Using PBE in Quantum ESPRESSO, we look for the pressure at which the density of Ga2CO (P3m1) equals 5.54 g/cm³ to within 0.02 g/cm³. Keep in mind that calculations are available only at 0, 2.5, 5, 7.5 and 10 GPa, so the answer has to be one of these settings.

At 0 GPa, the first calculation yields 5.42 g/cm³. So far the result is too low. Recall that pressure raises the density. Following that, we try 5 GPa next and obtain 5.62 g/cm³.

A linear estimate from the last two points puts the target near 3.0 GPa. We take the closest setting, 2.5 GPa, and obtain 5.53 g/cm³. The target is met within the tolerance, and the search is complete.

The following table gathers every run from the steps above, in the order they were made.

```
pressure (GPa)  density (g/cm³)
0                          5.42
5                          5.62
2.5                        5.53
```